We sought the pressure at which ZrO2 (fluorite) had a lattice parameter a of 5.0017 Å, within 0.0050 Å, and answered the question with PBEsol in GPAW 26.7.0. No settings other than 0, 4, 8, 12 and 16 GPa could be used for the runs.

The value obtained in the first run, at 0 GPa, was 5.0536 Å.
So far the result had been too high. It is known that pressure usually shortens the lattice parameters. The search therefore moved to 8 GPa, and this gave 5.0042 Å.
With this value inside the tolerance, the search was complete after two runs.